The question addressed here is which of 16 crystals that contain silicon has a band gap of 6.971 eV, within 0.200 eV. The band gap is calculated for one candidate at a time with HSE06 in VASP. The atomic positions and cell shapes were taken from earlier relaxations carried out with PBEsol.

For all candidates, the mean atomic mass is available beforehand and appears in the table that follows.

\begin{tabular}{lrr}
\hline
candidate & structure & mean atomic mass (u) \\
\hline
Si5Ge6Pb & C2 & 65.28 \\
ScInSi2O7 & C2/m & 29.81 \\
Si3Ge5 & Pm & 55.93 \\
Si5Ge & P-3m1 & 35.51 \\
ZrHfSi2O8 & I-4m2 & 37.82 \\
ZrSi3O8 & C2 & 25.29 \\
Si2Ge3Sn & C222\_1 & 65.46 \\
Si2P2S & Cmc2\_1 & 30.04 \\
SiGe4 & R-3m & 63.72 \\
Si2Ge3 & R3m & 54.81 \\
SiSn3O8 & C2/m & 42.68 \\
HfSiGeSnO8 & Pm & 43.83 \\
Si3Ge3Sn2 & Cm & 67.45 \\
ZrBeSi & P6\_3/mmc & 42.77 \\
SiC2O6 & C222 & 16.46 \\
HfSi2C3 & P6\_3mc & 45.12 \\
\hline
\end{tabular}

The choice of candidates rests on earlier findings for crystals that contain silicon, according to which their mean atomic masses and band gaps mostly vary in opposite directions. For HfSi2C3, the first candidate, the band gap is found to be 1.718 eV. The value lies below the target. The next candidate is therefore SiC2O6, with a lower mean atomic mass of 16.46 u, and its calculation yields 8.682 eV. According to a straight line through the two most recent results, the target corresponds to a mean atomic mass of about 23.50 u. The candidate closest to this value is ZrSi3O8, with 25.29 u, and it produces 6.957 eV. This crystal is therefore the one sought, and the search concludes.